Task: among 13 crystals that contain phosphorus, find one with a minimum direct gap of 4.04 eV ± 0.08 eV. Each candidate is calculated separately with PBE+D3(BJ) in VASP. The formation energy of each candidate is known from earlier calculations:

| candidate | structure | formation energy (eV/atom) |
|---|---|---|
| CuPS2 | Pnma | -0.188 |
| AsPS3 | C2/m | -0.160 |
| Rb5PH2 | P4/mmm | -0.118 |
| Zn2PI | P3m1 | -0.339 |
| SiGe2P3 | Cm | -0.049 |
| AsPF10 | P-1 | -2.212 |
| SnPbP2 | P3m1 | 0.111 |
| InSbPN | P3m1 | 0.322 |
| SiPbAsP | R3m | 0.091 |
| P2Se5 | Fdd2 | 0.155 |
| Pd3P2S8 | P-3m1 | -0.370 |
| Al2AsP | R3m | -0.490 |
| ZnAl2P2I2 | Fmm2 | -0.391 |

Among crystals that contain phosphorus, a higher formation energy has mostly gone with a smaller minimum direct gap in earlier results, and the search uses this.

1. The first candidate is Zn2PI, with a minimum direct gap of 0.81 eV.
2. The value falls short of the target, so the next candidate has a lower formation energy. AsPF10, at -2.212 eV/atom, gives 4.04 eV.

The crystal fits the target 4.04 eV. The search is finished.